At which strain along [0001] under uniaxial stress does the maximum zone-centre phonon frequency without LO shift of NbB2 (P6/mmm) reach 822.7 cm⁻¹, within 0.2 cm⁻¹? We answer this with PBEsol calculations in the unnamed code. Runs are possible only at -2, 0, +1 and +2 %.

First run: +2 %, giving 823.2 cm⁻¹. The first run was at an end of the available range, and the result came out too high. This leaves settings on one side only. The next choice is +1 %, which gives 822.1 cm⁻¹. The results for +1 % and +2 % lie on either side of 822.7 cm⁻¹. The two settings are neighbours, and both results miss the tolerance. +2 % is the closest, with 823.2 cm⁻¹. A straight line between the results reaches the target at roughly +1.5 %.